## Searching crystals of three elements for a target Young's modulus

The question is which of 15 crystals of three elements has a Young's modulus of 269 GPa, within 10 GPa. We calculate the Young's modulus for one candidate at a time, with PET-OMAD-S in UPET 0.3.1. We begin from values obtained in earlier calculations. The mean nearest-neighbour distance of each candidate is shown below.

| candidate | structure | mean nearest-neighbour distance (Å) |
|---|---|---|
| Sc2AlGa | P4/mmm | 2.881 |
| Ga2TeS | R-3m | 2.712 |
| Nb4C4N | Cm | 2.141 |
| Al8Cu3Pt | C222 | 2.531 |
| PdPtAs4 | P2_1/c | 2.453 |
| Cs4IBr3 | Im-3m | 3.737 |
| Ti3Al3C5 | P6_3/mmc | 2.046 |
| TaV2N3 | R32 | 2.081 |
| TaCo2Ir | P4/mmm | 2.608 |
| AgIrSi2 | Pmn2_1 | 2.408 |
| ZrPdSi2 | Pmn2_1 | 2.562 |
| ZrTiC2 | P-6m2 | 1.986 |
| LiCdAs | half-Heusler | 2.700 |
| HfGaNi2 | Heusler | 2.600 |
| FeAsS | P2_1/c | 2.226 |

The choice is guided by earlier results for crystals of three elements. In those, crystals with a larger mean nearest-neighbour distance mostly show a lower Young's modulus. We start with HfGaNi2 and obtain a Young's modulus of 100 GPa. Too low. The next candidate should have a smaller mean nearest-neighbour distance, so we take Nb4C4N, whose mean nearest-neighbour distance is 2.141 Å. Result: 408 GPa. The last two results, on a straight line, point to a mean nearest-neighbour distance of roughly 2.348 Å. Among those left, AgIrSi2 is closest (2.408 Å). Result: 161 GPa. Joining the two latest results by a straight line, we expect the target near a mean nearest-neighbour distance of 2.291 Å. We take FeAsS, whose mean nearest-neighbour distance of 2.226 Å is nearest, and obtain 267 GPa. That meets the target of 269 GPa, so the search stops with this crystal.